The question here is at which thickness of a film with (010) faces the density of states near the Fermi level of WP2 (Cmc2_1) reaches 0.29 states/eV per atom, within 0.01 states/eV per atom. We answer it with PBEsol calculations in Quantum ESPRESSO 7.5. Runs can be done at 5.6, 11.1, 16.7 and 22.3 Å, but not at any setting in between or beyond.

The first run, at 16.7 Å, gives 0.32 states/eV per atom. The value is above the target, but one run alone cannot tell us which way to move. A second run at 11.1 Å gives 0.38 states/eV per atom. The last step went the wrong way, so the next run is at 22.3 Å, on the other side. It gives 0.29 states/eV per atom. That is close enough to the target of 0.29 states/eV per atom, so the search ends after three runs.